MgSiSbN (P3m1): finding the strain along [0001] under uniaxial stress for a given maximum zone-centre phonon frequency without LO shift

Task: determine the strain along [0001] under uniaxial stress for which the maximum zone-centre phonon frequency without LO shift of MgSiSbN (P3m1) equals 852.30 cm⁻¹ to within 0.70 cm⁻¹, using PBEsol calculations in VASP. Only -2, -1, 0, +1 and +2 % may be used as settings for the runs.

Starting at 0 %, the calculation gives 854.99 cm⁻¹. The result is too high. To find the direction a second run is needed: at −1 % it gives 862.88 cm⁻¹. Wrong direction. The next run is on the other side, at +1 %, and gives 852.31 cm⁻¹. This is within the tolerance of the target, so the search ends here.